Which of 11 crystals of space group P4/mmm reaches a maximum zone-centre phonon frequency without LO shift of 96.00 cm⁻¹, within 20.00 cm⁻¹? We answer by computing candidates in turn with MACE-MPA-0 in MACE 0.3.16.

Earlier calculations give the mean nearest-neighbour distance of each candidate, as listed below.

```
candidate      mean nearest-neighbour distance (Å)
Cd7Sb                                         3.18
Mn2Zn3Ni                                      2.59
ZrHfTi2N4                                     2.19
Ba2Ca2MgPd3O8                                 2.15
CoPtSi4                                       2.36
ZnNiRu2                                       2.61
CsNaNb2O6                                     2.21
Al4Ni5Cu                                      2.48
SrEuTi2O6                                     2.13
EuSnSO2                                       2.33
Sr2TaRuO6                                     2.14
```

Previous results on crystals of space group P4/mmm indicate that the maximum zone-centre phonon frequency without LO shift is mostly lower where the mean nearest-neighbour distance is larger. The search relies on this trend. ZrHfTi2N4 is calculated first. The result is 552.76 cm⁻¹. This exceeds the target. The next candidate has a larger mean nearest-neighbour distance. We choose Mn2Zn3Ni, with 2.59 Å, which yields 246.84 cm⁻¹. Since the value is above the target, we try ZnNiRu2, with a larger mean nearest-neighbour distance of 2.61 Å. This gives 206.56 cm⁻¹. The result is too high. We therefore pick a crystal with a larger mean nearest-neighbour distance: Cd7Sb, at 3.18 Å. It gives 106.26 cm⁻¹. The target, 96.00 cm⁻¹, is thus met by this crystal. In total the search took four runs.